## Screening of crystals that contain hafnium for formation energy

The aim is to find, among 10 crystals that contain hafnium, one with a formation energy of -0.547 eV/atom to within 0.030 eV/atom. Candidates are calculated one after another using PET-OMat-S in UPET 0.3.1.

Each candidate's mean nearest-neighbour distance, from earlier calculations, appears in the table below.

```
candidate   structure  mean nearest-neighbour distance (Å)
HfTi4N5          Immm                                 2.13
ZrHfNb3N5        Imm2                                 2.23
HfTa3C4          Pmmm                                 2.25
MgHf11Si8        P4/m                                 2.62
HfNbAl6          C2/m                                 2.74
HfV7N8           P2/m                                 2.04
HfPdTe4         P-3m1                                 2.80
HfTiB2         Pmc2_1                                 2.12
HfTiSi2        P2_1/m                                 2.54
Hf2Nb2PC2N     I4/mmm                                 2.27
```

For crystals that contain hafnium, earlier results indicate that the formation energy is mostly higher where the mean nearest-neighbour distance is larger. This trend guides the choice. First in line is HfTi4N5. Its calculated formation energy is -1.776 eV/atom. This is too low, so a crystal with a larger mean nearest-neighbour distance comes next: HfPdTe4, whose mean nearest-neighbour distance is 2.80 Å. It gives -0.553 eV/atom. With this value inside the tolerance, the search is complete after two runs.